Among 14 crystals of space group Cm, the aim is an estimated Vickers hardness of 4.0 GPa within 0.1 GPa. Candidates are calculated one after another with PET-OMat-S in UPET 0.3.1.

Listed below is the mean nearest-neighbour distance for each candidate, as found in earlier calculations.

| candidate | mean nearest-neighbour distance (Å) |
|---|---|
| GaIn5Sb5As | 2.7672 |
| Si6Ge3C | 2.2298 |
| Al3SbAsP | 2.4622 |
| Ga3InSb3As | 2.6242 |
| Ga3SbAsP | 2.4621 |
| In3SbAsP | 2.6561 |
| Al2InB3Sb3As3 | 2.3101 |
| SiGe3Sn2 | 2.5276 |
| Si2GeSn5 | 2.6671 |
| GaIn5As6 | 2.6012 |
| AlGa3InAs4P | 2.4714 |
| Si3GeSn2 | 2.4787 |
| GaIn4Sb3As2 | 2.6751 |
| AlGa5Sb6 | 2.6892 |

In earlier results for crystals of space group Cm, those with a larger mean nearest-neighbour distance were mostly the ones with a lower estimated Vickers hardness. This is used to pick the next candidate.

A first calculation, for Si6Ge3C, yields an estimated Vickers hardness of 9.3 GPa. For GaIn5Sb5As, chosen for its larger mean nearest-neighbour distance of 2.7672 Å after a result that was too high, the calculation gives 2.9 GPa. Next is GaIn4Sb3As2, with a mean nearest-neighbour distance of 2.6751 Å, closest among the remaining candidates to the estimate of 2.6748 Å from a straight line through the last two results. It gives 3.3 GPa. The last two results, joined by a straight line, point to a mean nearest-neighbour distance of about 2.5139 Å. Taking SiGe3Sn2 (2.5276 Å), the closest remaining, gives 5.1 GPa. A straight line through the last two results puts the target at a mean nearest-neighbour distance of about 2.6177 Å. Of the candidates left, Ga3InSb3As comes nearest (2.6242 Å), and it gives 3.9 GPa. The target of 4.0 GPa is met within the tolerance by this crystal, and no further candidates are needed.